Worked solution: matching the band gap of MgZn4S5 (R3m) by choice of biaxial strain in the (0001) plane

I want the biaxial strain in the (0001) plane at which MgZn4S5 (R3m) has a band gap of 2.720 eV, to within 0.020 eV. To find it, I run r2SCAN calculations in the unnamed plane-wave code. Runs are only possible at -1.5, 0, +1.5 and +3 %.

The first run, at 0 %, gives 2.829 eV. Since the result is too high and a single run shows no direction, I add a run at -1.5 %. It yields 2.862 eV. The last step went the wrong way, so I try +1.5 % on the other side. It gives 2.712 eV. I am now within the tolerance of the target and stop after three runs.